# Tuning the minimum direct gap of SnSe (Pnma) by biaxial strain in the (100) plane

For SnSe (Pnma), we look for the biaxial strain in the (100) plane that brings the minimum direct gap to 0.84 eV, allowing a tolerance of 0.02 eV. Each run is a calculation with GLLB-SC in GPAW. The crystal structures were relaxed beforehand with rev-vdW-DF2. We should keep in mind that runs can only be made at the following settings: -2.4, -1.6, -0.8 and 0 %.

Starting at 0 %, we find 1.23 eV. With the first run at one end of the range and its value too high, there is only one direction left to search. -0.8 % comes next and yields 1.14 eV.

That moved toward the target without reaching it. The next run is further on, at -1.6 %, and gives 1.01 eV. A straight line through the last two runs reaches the target at about -2.65 %. The nearest available setting is -2.4 %, and it gives 0.85 eV. That meets the tolerance, and we can stop after four runs.